## Tuning the band gap of MgZn2O3 (Imm2) by thickness of a film with (010) faces

Find the thickness of a film with (010) faces at which MgZn2O3 (Imm2) has a band gap of 1.49 eV, within 0.02 eV. The runs use PBEsol in VASP. The available settings are limited to 4.8, 9.7, 14.5 and 19.4 Å.

Start at 4.8 Å: the result is 1.89 eV. An end setting was used first and its value is too high. Only one side is left to search, and 9.7 Å comes next, with 1.74 eV. Not far enough yet. The next run, further along at 14.5 Å, gives 1.57 eV. The last step went the right way but not far enough, so the next run is at 19.4 Å, further on. It gives 1.48 eV. The result meets the target 1.49 eV within the tolerance, so no further run is needed.

All runs described above appear in the table below, in the sequence in which they were carried out.

```
thickness (Å)  band gap (eV)
4.8                     1.89
9.7                     1.74
14.5                    1.57
19.4                    1.48
```